**Picking a crystal from crystals of four elements to match a set minimum direct gap**

The task is to pick from 17 crystals of four elements one whose minimum direct gap is 1.6 eV, to within 0.1 eV. I run r2SCAN calculations in the unnamed code for one candidate after another. From earlier calculations, the candidates have the following volumes per atom.

```
candidate,structure,volume per atom (Å³)
Ba3HfTi2O9,P4mm,13.4
B4SbAsP2,Cm,13.7
Ba2NbAlO6,P4/mmm,12.9
LiPTeO6,Imma,11.5
Al2Ga2Sb3As,R3m,27.5
Ba2YTaO6,C2/m,15.1
Sc2GaIn2N5,R-3m,11.5
Sr4TaAlO8,C2/m,13.7
Zn4AlInO7,P6_3/mmc,11.5
Cs2AlAgCl6,Fm-3m,26.8
YAl2GaN4,I4/mmm,10.6
Pb6Te2Se3S,P3m1,30.7
LuSc2AlO6,R3,11.3
Sc2Ag2TeSe3,Fmm2,29.1
Mg2GeSnS6,R3,20.1
GaIn3As2P2,R3m,25.7
GaCuTeSe,I2_12_12_1,24.5
```

Among crystals of four elements, a larger volume per atom has mostly gone with a smaller minimum direct gap in earlier results, and this guides my choice.

I begin with Cs2AlAgCl6 and get a minimum direct gap of 2.9 eV. Too high. I move to a larger volume per atom and choose Pb6Te2Se3S (30.7 Å³), which gives 0.7 eV. A linear estimate from the last two results gives a volume per atom of about 29.1 Å³. The closest remaining candidate is Sc2Ag2TeSe3 (29.1 Å³), which yields 1.6 eV. This crystal meets the requirement, and the search ends.